Which of these 11 crystals that contain niobium has a minimum direct gap of 0.72 eV, within 0.10 eV? We calculate the minimum direct gap for one candidate at a time, using PBE in VASP. The table below lists the mean nearest-neighbour distance for each candidate, taken from earlier calculations.

| candidate | structure | mean nearest-neighbour distance (Å) |
|---|---|---|
| TaNbSe5 | Cm | 2.403 |
| NbAlO4 | Pmma | 1.906 |
| SrNbAsO6 | P312 | 1.966 |
| Li2NbSbO6 | R-3 | 1.987 |
| NbTl6AsSe8 | P-43m | 2.728 |
| Sr4Nb2O9 | P-3m1 | 2.135 |
| Li2TaNbO6 | C2 | 1.984 |
| Cs4NbTlBr12 | R-3m | 2.898 |
| AgNbO3 | R3c | 2.006 |
| BaTa2Nb2O11 | R-3m | 1.939 |
| KNbS3 | R3m | 2.512 |

Earlier results tell us something useful about crystals that contain niobium: when the mean nearest-neighbour distance is larger, the minimum direct gap is mostly smaller. This guides which candidate we pick.

For NbAlO4, the first one we try, the minimum direct gap is 3.50 eV. To bring the value down, we go to a crystal with a larger mean nearest-neighbour distance: NbTl6AsSe8, at 2.728 Å. This gives 1.16 eV. A straight line through the last two results puts the target at a mean nearest-neighbour distance of about 2.883 Å. Of the crystals left, Cs4NbTlBr12 comes nearest, with 2.898 Å, and it gives 0.66 eV. We have found our crystal, so the search is finished.